Finding the strain along [010] under uniaxial stress at which In5CuSe4S4 (Cmm2) reaches a given volume per atom

Search for the strain along [010] under uniaxial stress that brings the volume per atom of In5CuSe4S4 (Cmm2) to 26.342 Å³, within 0.030 Å³, using r2SCAN calculations in VASP. We are restricted to -4.5, -3, -1.5 and 0 %. Any other setting cannot be run.

First run at 0 %: 26.545 Å³.

As the value is too high and stretching a crystal usually gives it more volume, the search moves to -1.5 %. This gives 26.346 Å³. Inside the tolerance, so search finished. Total: two runs.